Using WC in GPAW, I calculate the band gap of 13 crystals that contain oxygen one by one until one comes to 3.080 eV, within 0.100 eV. The crystal structures come from an earlier relaxation with PBEsol. For each candidate I already have the mean atomic mass, shown in the table below.

| candidate | structure | mean atomic mass (u) |
|---|---|---|
| Rb2AgPO4 | P2_1/m | 46.72 |
| Si3GeO8 | C2 | 23.74 |
| ScAlGaInO6 | R3 | 35.25 |
| LaRuBi2O6 | R3 | 75.39 |
| YScNb2O8 | P2 | 37.31 |
| Nb2SbAsO8 | P1 | 42.54 |
| Zn4Se3O | Cm | 64.30 |
| Ba2RuSnO6 | Fm-3m | 59.04 |
| LuTa2AlO8 | P2 | 57.65 |
| ZrHfTi2O8 | Cmm2 | 41.12 |
| Ta3GeO8 | I-42m | 61.96 |
| ScRuBi2O6 | R3 | 66.00 |
| YInO3 | R32 | 50.34 |

I choose the candidates using a trend from earlier results: among crystals that contain oxygen, the band gap is mostly smaller where the mean atomic mass is higher. The first candidate is Ba2RuSnO6, and its band gap comes out as 0.000 eV. Too low. The next candidate should have a lower mean atomic mass, so I pick ScAlGaInO6 (35.25 u), which gives 3.017 eV. With this result I have found the crystal I was looking for.